Locating a chosen density within crystals that contain palladium

I looked for a crystal among 10 crystals that contain palladium with a density of 6.7 g/cm³, within 0.3 g/cm³, calculating the density for one candidate at a time with PBE in VASP. Each candidate's mean atomic mass is known in advance, as shown in the table below.

| candidate | structure | mean atomic mass (u) |
|---|---|---|
| Pd4Pt | Im-3m | 124.2 |
| Ti3PdSi | Pm-3m | 55.6 |
| AgPd2 | fluorite | 106.9 |
| Pd2Pt | antifluorite | 136.0 |
| PdPtSe2 | P4/mmm | 114.9 |
| MnPdBrF2 | P4/mmm | 55.9 |
| YPdF5 | I-4m2 | 41.5 |
| PdPt2 | fluorite | 165.5 |
| Rb2PdO2 | I4/mmm | 61.9 |
| Pd4B | Pmm2 | 87.3 |

To choose among the candidates, I relied on earlier results for crystals that contain palladium: in these, the density is mostly higher where the mean atomic mass is higher.

The density of Pd2Pt, the first candidate, is 12.2 g/cm³. The value is above the target. Moving to a lower mean atomic mass, I calculated Rb2PdO2, whose mean atomic mass is 61.9 u, and found 4.2 g/cm³. A linear estimate from the last two points gives a mean atomic mass of about 85.1 u, so I chose Pd4B, whose mean atomic mass of 87.3 u is the nearest among the remaining candidates. This gives 9.9 g/cm³. Based on the results so far and the rule that guided the search, the crystal I was looking for should have a mean atomic mass between 61.9 u and 87.3 u. None of the candidates I had not yet tried falls in that range, so I ended the search after three runs. The closest result was that of Rb2PdO2, with 4.2 g/cm³.